This search goes through 13 crystals of three elements one at a time, calculating the effective hole mass with PBE+D3 in GPAW, until one reaches 0.37 mₑ within 0.05 mₑ. The geometries used here come from an earlier relaxation with PBEsol. For each candidate, the minimum direct gap from previous calculations is listed below.

\begin{tabular}{lrr}
\hline
candidate & structure & minimum direct gap (eV) \\
\hline
Ca3PCl3 & Pm-3m & 1.8 \\
In4AsP3 & P3m1 & 0.4 \\
Mg3H2Cl4 & I4/mmm & 3.8 \\
Cd4SeS3 & Pm & 1.0 \\
Zn4SeS3 & P3m1 & 1.7 \\
In4AsP3 & Cm & 0.4 \\
CaMgO2 & R-3m & 4.5 \\
MgCdTe2 & R3m & 1.4 \\
NaInS2 & Pna2\_1 & 2.2 \\
CaZn2P2 & P-3m1 & 1.1 \\
Si3GeO8 & C2/m & 3.9 \\
TlAsO4 & I-4 & 2.1 \\
Ga5AsP4 & Cm & 1.6 \\
\hline
\end{tabular}

Previous results suggest that, for crystals of three elements, the effective hole mass is mostly larger where the minimum direct gap is larger. Candidates are picked with this in mind.

First up is In4AsP3 (Cm), which gives 0.08 mₑ. That is too low, so a crystal with a larger minimum direct gap is next: CaZn2P2, whose minimum direct gap is 1.1 eV. It gives 0.23 mₑ. By a linear estimate the target sits at a minimum direct gap of about 1.8 eV, so the next candidate is Ca3PCl3, with 1.8 eV, the nearest of those left. Result: 0.44 mₑ. On a straight line through the last two results, the target would lie at a minimum direct gap of roughly 1.6 eV. Among the remaining candidates Ga5AsP4 comes closest, with 1.6 eV. It gives 0.20 mₑ. Too low. Moving to a larger minimum direct gap, we try Zn4SeS3 (1.7 eV), which gives 0.39 mₑ. That matches the target of 0.37 mₑ. Search closed after five runs.